**Pressure needed for a given change in volume per atom in Co2Ni2As3P (Pmm2)**

At which pressure does Co2Ni2As3P (Pmm2) reach a change in volume per atom of −5.403 %, within 0.300 %? Runs with PET-MAD-S 1.6 in UPET answer this. The available settings are 5, 10, 15 and 20 GPa, and no others can be run.

Run 1: 5 GPa, result −2.983 %. Run one sat at the edge of the available settings and came out too high. With one side left to search, 10 GPa is next. Result: −5.515 %.

This result is close enough to −5.403 %, and the search ends. Interpolated setting for exactly −5.403 %: about 9.78 GPa.